The target was a volume per atom of 27.204 Å³ for HfPtTe4 (P2/m), within 0.100 Å³, reached by varying the pressure. The calculations used r2SCAN+D3(BJ) in VASP 6.6.1. Runs were possible only at 0, 1, 2 and 4 GPa.

A first calculation at 0 GPa returned 28.902 Å³. The last value came out too high. As pressure lowers the volume per atom, the appropriate side was clear, and 2 GPa produced 27.175 Å³. This was close enough to 27.204 Å³ to end the search. In total it took two runs.